# On the biaxial strain in the (0001) plane required for a given in-plane stress of Rh3Pb2S2 (R-3m)

The question considered here is which biaxial strain in the (0001) plane gives Rh3Pb2S2 (R-3m) an in-plane stress of 1.202 GPa, to within 0.300 GPa. It is answered with r2SCAN calculations carried out in the unnamed code. The set of settings at which calculations were possible is limited to -1.6, -0.8, +0.8 and +1.6 %.

The starting point is -0.8 %, for which the calculation returns -1.570 GPa. At this stage the result is too low. It is known that more stretching needs more tensile stress, and the search therefore moves to +1.6 %. This setting gives 2.639 GPa.

Drawing a straight line through the two most recent results suggests about +0.78 %. The run is therefore made at +0.8 %, the nearest available setting, and yields 1.389 GPa. This value meets the target of 1.202 GPa within the tolerance, so no further runs are required.